### Finding the pressure that gives SrTi2PbO6 (P4/mmm) the wanted density

So, for SrTi2PbO6 (P4/mmm), we're looking for the pressure where the density comes out at 6.809 g/cm³, within 0.020 g/cm³. Each run is an LAK calculation in VASP 6.6.1. The runs available to us cover 0, 3, 6, 9 and 12 GPa, and nothing in between.

Our first run is at 0 GPa, and it returns 6.520 g/cm³. With the value too low, and given that pressure raises the density, the next setting to try is 6 GPa. It gives 6.722 g/cm³.

From a linear estimate based on the last two runs, the target should be near 8.6 GPa, so the next run is at 9 GPa, the nearest available, giving 6.817 g/cm³. So we are within the tolerance of the target and can stop here.